The pressure at which SiO2 (rutile) reaches a given width of the top valence band

Using PBE in the unnamed code, we look for the pressure that gives SiO2 (rutile) a width of the top valence band of 2.79 eV, within 0.01 eV. For this question the available settings are -2, -1, 0, 0.9, 2.1, 4.5, 9, 15 and 22.5 GPa, and the answer must be drawn from among them.

The first run, at 15 GPa, gives 2.72 eV. Too low, then. To learn which way the value moves, a second run is made at 22.5 GPa, yielding 2.79 eV. The target of 2.79 eV is thus met within the tolerance, and the search ends.